In-plane stress of ZrCu (Cm) as a function of biaxial strain in the (010) plane

The aim is to find the biaxial strain in the (010) plane at which ZrCu (Cm) has an in-plane stress of -2.9 GPa, within 0.5 GPa. Method: PBE in the unnamed code. Calculations can be done at -3, -1.5, +1.5 and +3 % and at no other setting.

The search starts at -3 %, with a result of -5.6 GPa.

So far the result is too low. Because more stretching needs more tensile stress, the search moves to -1.5 %, which gives -2.7 GPa.

Close enough to the target. Search finished after two runs.

By interpolation, -2.9 GPa itself corresponds to about -1.60 %.